At which biaxial strain in the (11-20) plane does Y2O3 (P-3m1) have a minimum optical phonon frequency of 137.13 cm⁻¹, within 0.40 cm⁻¹? Calculations with PBEsol in VASP provide the answer. It is worth keeping in mind that the runs are limited to a fixed set of settings, namely 0, +1, +2 and +3 %.

A first calculation at 0 % yields 140.10 cm⁻¹. Since the first run, made at the end of the range, gave a value that was too high, every setting that could lower it lies on the same side. We take +2 % next and find 134.29 cm⁻¹. Drawing a straight line through the last two results, we expect the target near +1.0 %. We run the closest available setting, +1 %, and obtain 137.04 cm⁻¹. The result therefore meets the target of 137.13 cm⁻¹ within the tolerance, and we end the search.